To find which of 12 crystals that contain sulfur reaches a maximum zone-centre phonon frequency without LO shift of 297.79 cm⁻¹ within 6.00 cm⁻¹, the maximum zone-centre phonon frequency without LO shift is calculated for one candidate after another with MACE-MPA-0 in MACE. Previously calculated mean nearest-neighbour distance for each candidate:

\begin{tabular}{lrr}
\hline
candidate & structure & mean nearest-neighbour distance (Å) \\
\hline
Cd8Te3Se2S3 & Pm & 2.666 \\
SrAg4CS & P-6m2 & 2.413 \\
Zn3HgTeS3 & Cm & 2.442 \\
Ti2GaCuS6 & R3 & 2.353 \\
HfSiS & P4/nmm & 2.602 \\
Zn2Pb3SeS4 & R3m & 2.549 \\
Zn6Te2SeS3 & Pmm2 & 2.455 \\
In6SiS & P-6m2 & 2.694 \\
SnPb4Se2S3 & I4/mmm & 2.972 \\
La2TiAlS6 & P4/mmm & 2.526 \\
TaSbS5 & I4mm & 2.400 \\
Hg2SeS & P3m1 & 2.633 \\
\hline
\end{tabular}

In earlier results for crystals that contain sulfur, the maximum zone-centre phonon frequency without LO shift is mostly lower when the mean nearest-neighbour distance is larger. This is used to choose the next candidate.

First calculated: La2TiAlS6, at 398.14 cm⁻¹.

To bring the value down, In6SiS is taken next, with a larger mean nearest-neighbour distance of 2.694 Å. It gives 268.32 cm⁻¹.

A straight line through the last two results puts the target at a mean nearest-neighbour distance of about 2.656 Å. Of the remaining candidates, Cd8Te3Se2S3 comes nearest, with 2.666 Å. It gives 247.49 cm⁻¹.

Contrary to the rule of thumb, Cd8Te3Se2S3 is further from the target than the previous candidate. The mean nearest-neighbour distance is not the only factor. Since the value is below the target, a candidate with a smaller mean nearest-neighbour distance follows: Zn2Pb3SeS4, at 2.549 Å. Result: 329.60 cm⁻¹.

A linear estimate from the last two results gives a mean nearest-neighbour distance of about 2.594 Å. The closest remaining candidate is HfSiS (2.602 Å), which yields 301.21 cm⁻¹.

It matches the target of 297.79 cm⁻¹. Search complete after five runs.